Out of 11 crystals of space group R-3m, which one has a minimum direct gap of 3.6 eV within 0.1 eV? Candidates are calculated one at a time with LDA in GPAW to answer this.

Each candidate comes with a known mean atomic mass, listed here.

```
candidate   mean atomic mass (u)
KBiS2                         78
NaScO2                        25
InTlS2                        96
KLaS2                         61
Cs2CdSe2O6                    57
NaScS2                        33
RbScO2                        41
AgBiS2                        95
NaLaO2                        48
Mg2PI                         52
RbLuO2                        73
```

The choice of candidates is guided by earlier results for crystals of space group R-3m, in which a higher mean atomic mass has mostly gone together with a smaller minimum direct gap.

For the first candidate, NaScO2, the calculated minimum direct gap is 4.7 eV. The result is too high, so a crystal whose mean atomic mass is higher comes next. That is RbScO2 (41 u), which gives 3.6 eV. The calculation for RbScO2 gives 3.6 eV, which satisfies the target, and the search ends after two runs.